The volume per atom of Ba2YInSe5 (Cmc2_1) is to be brought to 31.896 Å³ (tolerance 0.070 Å³) by varying the biaxial strain in the (001) plane. Each run uses r2SCAN in VASP 6.6.1. Available settings for the runs: 0, +1.5, +3 and +4.5 %. No other values can be run.

First run at 0 %: 30.395 Å³. Value too low at this point. Because stretching a crystal usually gives it more volume, the correction points toward +3 %. Run at +3 %: 31.345 Å³. A linear estimate gives about +4.7 %. Run at +4.5 %, nearest possible: 31.849 Å³. The target was 31.896 Å³, and this result is within tolerance. Done.